### A chosen density for Al2GaInN4 (Cm), reached by varying the biaxial strain in the (001) plane

The target for Al2GaInN4 (Cm) is a density of 5.09 g/cm³, within 0.01 g/cm³. The setting to find is the biaxial strain in the (001) plane, and PBEsol calculations in VASP 6.6.1 are used for it. Only a fixed set of settings can be run here: -2, -1, 0, +1 and +2 %.

We start at −2 % and get 5.27 g/cm³. So far the result is too high. We know that stretching a crystal usually lowers its density. That points to −1 %, which gives 5.21 g/cm³. A straight line through the last two runs reaches the target at about +1.0 %. The nearest available setting is +1 %, which gives 5.08 g/cm³. Close enough to the target of 5.09 g/cm³. The search ends after three runs.